The task is to find the share of Ge replaced by Si at which the mean nearest-neighbour distance of Ge (diamond) reaches 2.418 Å, within 0.006 Å. Calculations with revTPSS in VASP answer it. Only 0, 37.5, 62.5, 75 and 100 % can be used. Other settings are not available for runs.

First run: at 0 %, the value is 2.471 Å. The first run used the setting at one end of the range. Its value was too high. Only settings on one side remain. The next run uses 37.5 %. It gives 2.419 Å. This is within the tolerance. The search ends.